We look for an estimated Vickers hardness of 4.4 GPa, within 0.4 GPa, among 12 crystals of space group P-43m. One crystal is calculated at a time. The method is PET-OMAD-S, and the program is UPET 0.3.1. Each candidate has a known bulk modulus from previous calculations. The table shows these values.

| candidate | bulk modulus (GPa) |
|---|---|
| In3BAs4 | 66.79 |
| In3BSb4 | 51.65 |
| In3BP4 | 80.33 |
| AlB3P4 | 132.40 |
| Al4As3N | 88.93 |
| B4SbP3 | 140.34 |
| Ga3InSb4 | 47.68 |
| Al3InP4 | 78.42 |
| Ga4SbP3 | 69.41 |
| Al4Sb3As | 54.54 |
| AlIn3Sb4 | 41.91 |
| AlB3As4 | 107.93 |

The choice of candidate relies on earlier results for crystals of space group P-43m. In those results, the estimated Vickers hardness is mostly higher where the bulk modulus is higher.

For In3BSb4, the first candidate, the estimated Vickers hardness is 3.4 GPa.

This lies below the target. Next is In3BAs4, whose bulk modulus is higher, at 66.79 GPa. Its result is 4.9 GPa.

From a straight line through the last two results, the bulk modulus should be about 61.74 GPa. Al4Sb3As, with 54.54 GPa, is the nearest one left. It gives 4.6 GPa.

This crystal is the one that was searched for.